Our goal is a crystal with a band gap of 3.14 eV, within 0.10 eV, chosen from 13 crystals of space group Cm. The calculations use LAK in VASP 6.6.1, and we run them for one candidate at a time. Before these calculations, the crystal structures had been relaxed with rev-vdW-DF2. Before we start, it helps to look at the known mean atomic mass of each candidate, listed below.

```
candidate  mean atomic mass (u)
Ni3GeO4                    39.1
W3Se2S4                    93.1
TiMoSnTe6                 114.2
B5SbN6                     21.7
Cu3GeO4                    40.9
CrFeBr4                    71.2
SrSn3O4                    63.5
ScB5N6                     15.3
InB5N6                     21.1
TiMoSnS6                   50.5
CrFeI4                    102.6
TiMoSnSe6                  81.8
AlB5N6                     13.8
```

Earlier calculations on crystals of space group Cm show a trend that guides our choice: crystals of this kind with a higher mean atomic mass mostly have a smaller band gap.

1. First we take W3Se2S4, for which the band gap is 1.16 eV.
2. Too low, so next comes Cu3GeO4 with a lower mean atomic mass of 40.9 u, giving 0.00 eV.
3. This is further from the target than before, which the rule of thumb did not predict for Cu3GeO4. Clearly, other things besides the mean atomic mass play a part. We keep searching. Since the value is too low, a crystal with a lower mean atomic mass is chosen next. This is AlB5N6, with 13.8 u, and it gives 3.30 eV.
4. A straight line through the last two results puts the target at a mean atomic mass of about 15.1 u. Of the candidates left, ScB5N6 comes nearest, with 15.3 u, and it gives 3.64 eV.
5. The result for ScB5N6 does not follow the rule of thumb and moves away from the target. So we should not rely on the mean atomic mass alone. The search continues. To bring the value down, a crystal with a higher mean atomic mass is needed. B5SbN6, with a mean atomic mass of 21.7 u, gives 3.14 eV.

This lies close enough to 3.14 eV, so the search ends with this crystal after five runs.